### The density of crystals that contain selenium and the search for a target value

We want to find which of 10 crystals that contain selenium has a density of 2.23 g/cm³, within 0.10 g/cm³. We calculate the density for one candidate at a time with PBE in VASP.

The following table gives the mean atomic mass for each candidate, which is known before the search.

\begin{tabular}{lr}
\hline
candidate & mean atomic mass (u) \\
\hline
GeSb4Se (P4/mmm) & 106 \\
Sn2Se (P4/nmm) & 105 \\
Ca2Se (I4/mcm) & 53 \\
Si2Se (P4\_2/mmc) & 45 \\
AsSe3 (ReO3 type) & 78 \\
In3Se (P4/mmm) & 106 \\
BiSe4 (Im-3m) & 105 \\
HfPdSe2 (P4/mmm) & 111 \\
GaBiSe4 (P2/m) & 99 \\
MgCd3Se4 (Pm-3m) & 85 \\
\hline
\end{tabular}

For crystals that contain selenium, earlier results link a higher mean atomic mass to a higher density in most cases, and this guides the choice.

1. The first candidate is HfPdSe2, and its density is 8.98 g/cm³.
2. Because the result is too high, we move to a lower mean atomic mass and choose Ca2Se (53 u). Its result is 2.93 g/cm³.
3. From a linear estimate based on the last two results, we expect the target near a mean atomic mass of 46 u. The nearest remaining candidate is Si2Se, at 45 u, which yields 2.28 g/cm³.

The search stops here, after three runs, because this crystal meets the target closely enough.